# Target minimum direct gap: candidates among crystals that contain oxygen

We search 9 crystals that contain oxygen for a minimum direct gap of 0.87 eV, allowing 0.10 eV. The minimum direct gap of each candidate is computed separately with PBEsol in the unnamed code.

Earlier calculations already provide the formation energy for every candidate, listed here.

\begin{tabular}{lrr}
\hline
candidate & structure & formation energy (eV/atom) \\
\hline
SrZrO3 & I4/mcm & -3.369 \\
SnO2 & rutile & -1.739 \\
Ti2Pb3O7 & I4/mmm & -2.127 \\
LuGaO3 & C2/m & -2.752 \\
Sr2SiGeO6 & Fm-3m & -2.607 \\
ZrTiGe2O8 & Immm & -2.467 \\
Sr2HfPbO6 & Fm-3m & -2.529 \\
LuYGa2O6 & Imm2 & -2.726 \\
SrCa2O3 & Immm & -2.765 \\
\hline
\end{tabular}

The choice is guided by earlier results for crystals that contain oxygen: where the formation energy is higher, the minimum direct gap is mostly smaller.

1. The first result, for SrCa2O3, is 2.83 eV.
2. This is too high, so the next candidate has a higher formation energy: SnO2, with -1.739 eV/atom. It gives 0.92 eV.

This is within the tolerance, so this crystal is the one sought.